Target: mean nearest-neighbour distance of 2.456 Å, tolerance 0.020 Å. Candidates: 12 crystals that contain zinc. Method: SCAN. Program: GPAW. Calculations are made one candidate at a time. Known values of mean atomic mass for all candidates:

```
candidate,structure,mean atomic mass (u)
Li4Zn4AsP3,P-43m,38.09
ZnTe,zinc blende,96.49
Zn3Ge3B2C2,P-6m2,45.97
ZnO,rock salt,40.69
ZnCr2Se4,spinel,69.32
ZnTe,rock salt,96.49
ZnCdSe2,P3m1,83.93
ZnS,wurtzite,48.72
LiZnP,half-Heusler,34.43
NaZnH3,cubic perovskite,18.28
CdZnS2,P-4m2,60.48
Mg5Zn3TeSeS6,Cm,44.79
```

The choice is guided by earlier results for crystals that contain zinc: in these, the mean nearest-neighbour distance is mostly larger where the mean atomic mass is higher.

1. Run 1, CdZnS2: 2.388 Å.
2. The value is too low. ZnCr2Se4, with its higher mean atomic mass of 69.32 u, is calculated next and yields 2.469 Å.

This is the crystal that was looked for. No further candidates are examined.